We searched for the biaxial strain in the (001) plane that brought the volume per atom of SrLuCuS3 (Cmcm) to 22.4 Å³, to within 0.1 Å³, using PBE calculations in GPAW 26.7.0. Only a fixed set of settings was available for the simulations: -1.5, 0, +1.5 and +3 %.

The search began at 0 %, which gave 21.4 Å³. With the current value too low, the search drew on a basic fact: stretching a crystal usually gives it more volume. Following it, the next run was made at +1.5 % and gave 21.9 Å³. The last two runs, joined by a straight line, pointed to roughly +3.0 %. At +3 %, the closest setting on offer, the result was 22.4 Å³. That was close enough to 22.4 Å³, and the search ended after three runs.